Among 12 crystals of space group Cmmm, we search for one with a Debye temperature of 365.59 K within 10.00 K. Candidates are computed one by one using PET-MAD-S 1.6 in UPET 0.3.1. Previously calculated values of the mean nearest-neighbour distance for all candidates are collected in the table that follows.

```
candidate  mean nearest-neighbour distance (Å)
Mo2P3F3                                  2.144
TiAl5Ru6                                 2.587
VMoGe4                                   2.656
TiSO4                                    1.915
Hf3MoN4                                  2.228
Ti2TaNbN4                                2.145
Al2CuRu                                  2.554
HfTaMo4                                  2.750
ZnPb3Te4                                 3.099
Ti2NbVN4                                 2.100
TiSi                                     2.612
TiNbAl6                                  2.705
```

Among crystals of space group Cmmm, a larger mean nearest-neighbour distance has mostly gone with a lower Debye temperature in earlier results. The choice of candidates follows this trend. First in line is Al2CuRu, with a Debye temperature of 531.15 K. Since the value is too high, HfTaMo4 is tried next, having a larger mean nearest-neighbour distance of 2.750 Å. It yields 361.26 K. This crystal is the one sought, and the search ends after two runs.